Our question is at what thickness of a film with (110) faces the density of states near the Fermi level of Ti3Pd5 (P4/mmm) reaches 0.849 states/eV per atom, allowing a tolerance of 0.004 states/eV per atom. To answer it, we run calculations with PBE in CP2K. Only 4.7, 7, 9.3 and 11.7 Å are available as settings for the runs, and any answer must be chosen from among them.

Our first calculation, at 7 Å, yields 0.862 states/eV per atom. The value is above the target. Since one run does not show the direction, we try 4.7 Å next and get 1.043 states/eV per atom.

That change moved the value away from the target. We therefore turn around and try 9.3 Å, which gives 0.847 states/eV per atom. That result is close enough to the target, 0.849 states/eV per atom, and the search ends after three runs.